# Identifying, among crystals that contain niobium, a crystal with a specified density of states near the Fermi level

The search covers 13 crystals that contain niobium, of which one with a density of states near the Fermi level of 0.52 states/eV per atom, to within 0.01 states/eV per atom, is required. Each candidate is calculated individually with PBEsol in VASP.

Previous calculations supply the following values of the volume per atom for the candidates.

```
candidate,volume per atom (Å³)
TiNb3Al2C2 (P3m1),14.1
Zr2TiNbN4 (Pmmm),10.9
NbPdW2Si5 (Cm),14.1
Li2Nb2Te3O3 (R3),18.2
TiNb2Ru3 (P-3m1),15.0
BaCaNb2O6 (Amm2),13.1
TaNb2N3 (Immm),10.5
TaNb4N5 (I4/mmm),10.5
NbVPC (P-6m2),12.1
TiNbAl5Cu (P4/mmm),15.3
Li2NbSbSe6 (R-3),21.8
Ti2NbCN2 (P3m1),9.9
Nb5C2N3 (C2/m),10.7
```

Among crystals that contain niobium, a larger volume per atom has in earlier results mostly gone together with a higher density of states near the Fermi level. The search draws on this tendency.

Zr2TiNbN4 is calculated first and gives 0.39 states/eV per atom. This result is too low, so a crystal with a larger volume per atom is taken next: BaCaNb2O6, with a volume per atom of 13.1 Å³. It gives 0.25 states/eV per atom. For BaCaNb2O6, the value departs from the target rather than approaching it. This shows that the volume per atom is not all that matters, and further candidates are considered. Since the value falls short of the target, the next candidate should have a larger volume per atom. The choice falls on Li2Nb2Te3O3 (18.2 Å³), which gives 0.52 states/eV per atom. The result matches the target of 0.52 states/eV per atom, so this crystal is the one sought.